## Selecting from crystals that contain lithium by shear modulus

Using PET-OMat-S in UPET, we calculate the shear modulus of 14 crystals that contain lithium one after the other until one reaches 62.22 GPa within 2.00 GPa. Earlier calculations give the volume per atom of each candidate, as the following table lists.

```
candidate,volume per atom (Å³)
Li2IBr (R3m),29.395
Li2GeTe3 (Imm2),31.053
Li4VInO6 (Cm),12.083
LiAsSe2 (R-3m),20.840
Na6LiAgS4 (C2/m),23.549
Li4SeS (R-3m),16.678
Li6VBr7Cl (I4mm),21.831
LiPSe2 (Cc),21.965
Li2AgP (P6_3/mmc),15.641
Li2TaNbO6 (P4/m),11.696
Li2MnFeO4 (P2),9.464
LiMgSb (P6_3mc),24.633
Li3Hg (Fm-3m),17.384
CaLiGa (P-6m2),23.533
```

The choice of the next candidate follows a trend seen in earlier results for crystals that contain lithium: a larger volume per atom mostly comes with a lower shear modulus. The search starts with Li2AgP. Its shear modulus is 31.37 GPa. The value lies below the target. We therefore choose Li2MnFeO4, with a smaller volume per atom of 9.464 Å³, and obtain 60.97 GPa. This crystal matches the target 62.22 GPa and ends the search after two runs.